## Pressure as a control of the lattice parameter c in GeC (P6_3/mmc)

Using r2SCAN+D3(BJ) in GPAW, we search for the pressure at which GeC (P6_3/mmc) has a lattice parameter c of 7.083 Å, to within 0.020 Å. Calculations are available only at 0, 0.5, 1, 1.5 and 2 GPa.

A first run at 0 GPa returns 7.208 Å. The value so far is too high. Since pressure usually shortens the lattice parameters, the next run used 0.5 GPa, which gave 7.094 Å. The result meets the target of 7.083 Å within the tolerance, ending the search after two runs.